We look among 11 crystals that contain magnesium for one with a band gap of 0.4 eV, within 0.1 eV. The band gap is calculated for one candidate at a time, with PBE in VASP. Known values of formation energy from earlier calculations:

| candidate | structure | formation energy (eV/atom) |
|---|---|---|
| Mg3ZnO4 | P-3m1 | -2.3639 |
| MgGa2Sb2 | R-3m | -0.1394 |
| MgGeBiP | R3m | -0.0068 |
| MgHgS2 | Cm | -0.7635 |
| MgAuSn | half-Heusler | -0.4519 |
| MgHgS2 | P-4m2 | -0.7633 |
| MgSnAs2 | P3m1 | -0.2563 |
| Ca3Mg3N4 | P2/m | -0.6863 |
| MgSO4 | Cmcm | -1.9583 |
| MgAl2S4 | spinel | -1.1832 |
| Mg4TeSeS2 | Pm | -1.2209 |

In earlier results for crystals that contain magnesium, a smaller band gap mostly comes with a higher formation energy. Candidates are chosen with this in mind.

The first candidate is MgHgS2 (P-4m2). Its band gap comes out at 1.1 eV. This is too high, so a crystal with a higher formation energy is next: MgAuSn, with -0.4519 eV/atom. It gives 0.0 eV. A linear estimate from the last two results points to a formation energy near -0.5651 eV/atom. The closest remaining candidate is Ca3Mg3N4 (-0.6863 eV/atom). Its result is 0.3 eV. The result for Ca3Mg3N4 is 0.3 eV, within the tolerance. The search needed three runs.